This search asks which of 14 crystals of space group Cmmm has a formation energy of −1.09 eV/atom, within 0.07 eV/atom. We calculate the formation energy with PBE in VASP 6.6.1, one candidate at a time. The table below lists the mean atomic mass of each candidate, which is already known.

\begin{tabular}{lr}
\hline
candidate & mean atomic mass (u) \\
\hline
HfMo3N4 & 65.3 \\
Ba3Ru2SnO9 & 58.5 \\
Y11Mn4In9 & 93.0 \\
Mg2Cd2SeS3 & 56.1 \\
CrW2O9 & 47.0 \\
LuNiSn4 & 118.1 \\
Li4BrCl3 & 26.8 \\
RuOs & 145.6 \\
Tb4Ni13C4 & 68.9 \\
Ho5Mn2B2C5 & 72.6 \\
SiSn3O8 & 42.7 \\
MgZnF4 & 27.6 \\
YNiGe3 & 73.1 \\
MoSO & 48.0 \\
\hline
\end{tabular}

This trend holds for crystals of space group Cmmm in earlier results: as the mean atomic mass gets higher, the formation energy mostly gets higher. It guides which candidate comes next. YNiGe3 comes first and gives a formation energy of −0.58 eV/atom. That is too high, so the next candidate has a lower mean atomic mass: Mg2Cd2SeS3, at 56.1 u. It gives −0.90 eV/atom. From a straight line through the last two points, the target lies at a mean atomic mass near 46.0 u. The nearest remaining crystal, CrW2O9 at 47.0 u, returns −1.82 eV/atom. To raise the value, the next candidate is MoSO, with a higher mean atomic mass of 48.0 u. It gives −1.07 eV/atom. This crystal reaches the target of −1.09 eV/atom within the tolerance, and the search stops.